PBE calculations in VASP locate the biaxial strain in the (001) plane that gives Si3Ge (P-4m2) a volume per atom of 20.707 Å³, within 0.060 Å³. The setup permits calculations at -4.5, -3, -1.5 and 0 % and at no other settings.

At 0 %, the first run yields 21.150 Å³. The current result is too high, and stretching a crystal usually gives it more volume. The search therefore tries -3 % next and obtains 20.330 Å³.

From the last two runs, a linear estimate gives about -1.6 %. The closest setting is -1.5 %, and it gives 20.742 Å³. This lies within the tolerance around the target of 20.707 Å³, so the search stops after three runs.